To find the biaxial strain in the (001) plane at which the band gap of KF (rock salt) is 10.03 eV, within 0.01 eV, I ran a series of calculations with G0W0@LDA in ABINIT. I should add that the structures used here had already been relaxed with r2SCAN. I should add that I can only run the calculations at 0, +0.8, +1.6 and +2.4 % and at nothing in between.

At 0 %, the first calculation came out at 10.18 eV.
Since the starting run sat at the extreme end of the range and its result was already too high, the search could only move the other way. I tried +0.8 % next and got 10.10 eV.
A straight line through the last two runs reaches the target at about +1.50 %, and the nearest setting available is +1.6 %, which gave 10.03 eV.
Since this lies within the tolerance, the search was complete after three runs.

To keep things in one place, I have collected all of those runs below, in the order they were made.

```
strain (%)  band gap (eV)
0                   10.18
0.8                 10.10
1.6                 10.03
```